At which share of Sb replaced by As does the mean nearest-neighbour distance of GaInSb2 (R3m) reach 2.7228 Å, within 0.0100 Å? This is answered with PBE calculations in VASP 6.6.1. The calculations are limited to 0, 12.5, 50, 75 and 100 %, and no other settings are possible.

Starting at 100 %, the value comes out as 2.5513 Å. First run: extreme setting, value too low. Only the settings on one side remain, so 50 % comes next. Result: 2.6322 Å. Not far enough yet. The next setting, 12.5 %, lies further in the same direction and gives 2.7213 Å. That is close enough to the target 2.7228 Å, and the search ends after three runs.

Below is the full list of runs, in the same order as they were made.

| share replaced (%) | mean nearest-neighbour distance (Å) |
|---|---|
| 100 | 2.5513 |
| 50 | 2.6322 |
| 12.5 | 2.7213 |